### Searching crystals of space group I4/mmm for a given mean nearest-neighbour distance

Goal: a mean nearest-neighbour distance of 3.368 Å, with a tolerance of 0.030 Å. Candidates: 12 crystals of space group I4/mmm. Method: MS-B86bl in VASP, one crystal per run.

Known in advance, the mean atomic mass of each candidate is listed below:

| candidate | mean atomic mass (u) |
|---|---|
| Ba2IrO4 | 75.8 |
| Nb3Cu4 | 76.1 |
| Zr3In | 97.1 |
| MgZr3 | 74.5 |
| Au8Sn | 188.3 |
| Ta3Cu4 | 113.9 |
| Zr3Ag | 95.4 |
| Zr3Sn | 98.1 |
| Tl4Bi3Sb | 195.8 |
| Al3Cu4 | 47.9 |
| Sn3Te2Se | 115.1 |
| FeSiGe | 52.2 |

For crystals of space group I4/mmm, a higher mean atomic mass has mostly come with a larger mean nearest-neighbour distance in earlier results, and the choice uses this.

The first candidate is Sn3Te2Se. Its mean nearest-neighbour distance comes out as 3.059 Å. Below target, so Au8Sn is chosen for its higher mean atomic mass of 188.3 u. It yields 2.901 Å. Against the tendency, Au8Sn landed further from the target. Clearly mean atomic mass alone does not decide. To bring the value up, the next candidate has a higher mean atomic mass: Tl4Bi3Sb (195.8 u). It returns 3.369 Å. Done in three runs: this crystal is the one that was looked for.